Among 10 crystals that contain magnesium, the aim is to find one with an effective hole mass of 0.443 mₑ, within 0.060 mₑ. The effective hole mass is calculated with PBEsol in VASP, one candidate at a time.

Previous calculations have determined the band gap of all candidates. The table gives these results.

```
candidate            band gap (eV)
Mg2ZnCdSe2S2 (Cmm2)          1.818
MgGeSb2 (Pna2_1)             0.371
MgTiO3 (C2/m)                2.777
Mg2SiGeP4 (I-4)              1.290
Mg2SiSnSb4 (I-4)             0.655
MgZn3Te4 (P6_3mc)            1.385
MgZn3Se2S2 (P3m1)            1.476
Mg3Te2S (C2/m)               0.346
Ca2Mg2CdO5 (Immm)            2.119
Mg5Cd3S8 (Cmm2)              2.231
```

Earlier results for crystals that contain magnesium show that a larger band gap mostly goes with a larger effective hole mass. This trend guides the choice of candidates. The calculation begins with MgGeSb2 and yields 0.100 mₑ. The value falls short of the target, so the search moves to a larger band gap. The next candidate, Mg2SiSnSb4, has 0.655 eV. It yields 0.146 mₑ. Fitting a straight line through the last two results points to a band gap of about 2.489 eV. Mg5Cd3S8 is the closest candidate left, at 2.231 eV, and gives 0.578 mₑ. Drawing a straight line through the two latest results gives a band gap of roughly 1.739 eV. Among those left, Mg2ZnCdSe2S2 lies nearest, at 1.818 eV. It yields 0.413 mₑ. This crystal is therefore the one sought, and the search ends.